At which biaxial strain in the (001) plane does the mean nearest-neighbour distance of TiO2 (C2/m) come to 1.839 Å, within 0.002 Å? We answer this with calculations using PBEsol in VASP. Calculations were possible only at -3, -1.5, 0, +1.5 and +3 %.

We start at 0 %, which gives 1.852 Å. The value so far is too high. Since stretching a crystal usually moves its atoms apart, the next setting should lie on the side that corrects this, so we try −3 %, which gives 1.829 Å. A linear estimate from the last two runs puts the target near −1.7 %, so we run at −1.5 %, the closest setting available, and get 1.840 Å. That is close enough to the target of 1.839 Å, and the search stops after three runs.